We look for the strain along [010] under uniaxial stress that brings the minimum direct gap of ZnCdSeS (Pmm2) to 1.84 eV (tolerance 0.01 eV), calculating with HSE06@PBE in GPAW 26.7.0. The geometries used here had been relaxed with PBEsol first. The available settings are 0, +1.2, +2.4 and +3.6 %, and no others.

Run one is at 0 % and yields 1.94 eV. We started at the end of the range, and the result came out too high. That leaves settings on one side only. Next is +1.2 %, which gives 1.91 eV. The last two runs, joined by a straight line, point to about +4.0 %. So the next run is at +3.6 %, the nearest setting available, and it gives 1.84 eV. That is within the tolerance, so the search stops here.